# Maximum gap near the Fermi level of point defects in crystals that contain arsenic: search for a target value

The aim is a crystal among 8 point defects in crystals that contain arsenic whose maximum gap near the Fermi level is 0.8 eV, within 0.1 eV. The maximum gap near the Fermi level is obtained with HISS in the unnamed plane-wave code for one candidate after another. For each candidate, the distance to the site's neighbours is known from earlier calculations:

| candidate | crystal structure | defect | mean distance to neighbours (Å) |
|---|---|---|---|
| Mg2BiAsO6 | Cmcm | S-doped, cell of 40 atoms | 2.4636 |
| In7As4P3 | R3 | Si-doped, cell of 28 atoms | 2.5553 |
| InAs | zinc blende | 12.5% Nb | 2.5899 |
| CdSnAs2 | I-42d | In-doped, cell of 32 atoms | 2.6140 |
| ZnSnAs2 | I-42d | Si-doped, cell of 32 atoms | 2.3859 |
| Zn2Sn2SbAs3 | C2 | Hg-doped, cell of 32 atoms | 2.6453 |
| GaAs | Pa-3 | In-doped, cell of 32 atoms | 2.6126 |
| ZnGeAs2 | I-42d | Sn-doped, cell of 32 atoms | 2.5660 |

For point defects in crystals that contain arsenic, earlier results link the distance to the site's neighbours to the maximum gap near the Fermi level: where the distance to the site's neighbours is larger, the maximum gap near the Fermi level is mostly smaller. The choice of candidates follows this. The search starts with Si-doped In7As4P3, which gives 1.0 eV. The result exceeds the target. InAs with 12.5% Nb, whose distance to the site's neighbours is larger at 2.5899 Å, follows and gives 0.8 eV. This is the crystal that was looked for, and the search ends.